This entry records the search for the pressure at which the density of Na2Li2SeO (R3m) reaches 2.575 g/cm³, within 0.030 g/cm³. Each run is a PBEsol calculation performed in Quantum ESPRESSO 7.5. Calculations are available only at the following settings: 0, 3, 6 and 12 GPa.

At 12 GPa, the initial calculation yields 3.202 g/cm³. So far the result is too high. It is known that pressure raises the density. The search therefore moves to 3 GPa, which yields 2.779 g/cm³. A linear estimate based on the last two results places the target near -1.3 GPa. The closest setting that can be used is 0 GPa, and it yields 2.585 g/cm³. This is close enough to the target of 2.575 g/cm³ to satisfy the tolerance. The search therefore ends, having required three runs.